At which biaxial strain in the (10-10) plane does the band gap of CdHgS2 (P3m1) reach 0.47 eV, within 0.01 eV? This is answered here by calculations with PBE in SIESTA. Calculations are available only at the following settings: -3.6, -2.4, -1.2 and 0 %.

At 0 %, the starting point, the result is 0.49 eV. The search began at one boundary of the settings, where the value proved too high. Moving to the only side left, it tries -2.4 % and finds 0.44 eV. A straight line through the last two runs reaches the target at about -1.0 %. The nearest available setting is -1.2 %, which gives 0.47 eV. This meets the target within the tolerance, and the search stops after three runs.